Which of 15 crystals of space group Cm has a band gap of 0.5 eV, to within 0.1 eV? To answer this, the band gap is calculated candidate by candidate with WC, using GPAW 26.7.0. All calculations start from crystal structures that had been relaxed beforehand with PBE.

To guide the search, we use the mean atomic mass, which is known for each candidate and is shown below.

| candidate | mean atomic mass (u) |
|---|---|
| Hg6Te5S | 156 |
| Al2GaIn3AsP5 | 58 |
| GaIn2As3 | 87 |
| Si2Ge2SN4O | 31 |
| Ga5AsP4 | 55 |
| Ga3InO6 | 42 |
| Zn6Te5S | 89 |
| ScIn3O6 | 49 |
| Al2InSbAs2 | 73 |
| MgHg5O6 | 94 |
| CdSn5O6 | 67 |
| Cd6Te5S | 112 |
| MgZrO3 | 33 |
| Si7Ge2Sn3C2 | 52 |
| HfMo2N3 | 69 |

Among crystals of space group Cm, a higher mean atomic mass has in earlier results mostly gone together with a smaller band gap. The search uses this to decide which candidate to try. We begin with ScIn3O6, and the calculation gives 1.5 eV. This is too high, so the next candidate should have a higher mean atomic mass. We choose GaIn2As3, whose mean atomic mass is 87 u, and obtain 0.0 eV. From the last two results on a straight line, the target lies at about 74 u in mean atomic mass. The run on Al2InSbAs2 (73 u) gives 0.5 eV. This crystal thus meets the target within the tolerance, which concludes the search after three runs.